The aim of this numerical experiment is to find the biaxial strain in the (001) plane at which the volume per atom of NiCu2Ag3Sn2 (Pmm2) reaches 15.69 Å³, within 0.01 Å³, using PBEsol calculations in VASP. Within the present set of calculations, the setting can take only the values -2.25, -1.5, -0.75 and 0 %, and values in between are not accessible.

The search opens with a run at 0 %, which gives 15.83 Å³. As the current result is too high and stretching a crystal usually gives it more volume, the search continues on the side this indicates, with −1.5 %. That run gives 15.69 Å³. This lies within the tolerance around the target of 15.69 Å³, so the search ends here after two runs.